Calculations with r2SCAN, performed in GPAW 26.7.0, were used to establish at which biaxial strain in the (001) plane the density of Si3Bi (Im-3m) came to 5.771 g/cm³ within a tolerance of 0.020 g/cm³. The calculations were restricted to -1, 0, +1 and +2 %, and no other settings were available.

Starting at 0 %, the calculation gave a value of 5.829 g/cm³. The current value was too high, and because stretching a crystal usually lowers its density, the search turned to the side this implied. At +2 % the result was 5.625 g/cm³.

Drawing a straight line through the two most recent results gave an estimate of about +0.6 %. At +1 %, the nearest setting available, the value was 5.728 g/cm³. The search therefore found no suitable setting. Of the two neighbouring settings 0 % and +1 %, whose results lay on either side of the target of 5.771 g/cm³, +1 % was closer, with 5.728 g/cm³. Linear interpolation gave an estimate of about +0.6 %.

The table below lists each of these runs in the order in which it was performed.

\begin{tabular}{lr}
\hline
strain (\%) & density (g/cm³) \\
\hline
0 & 5.829 \\
2 & 5.625 \\
1 & 5.728 \\
\hline
\end{tabular}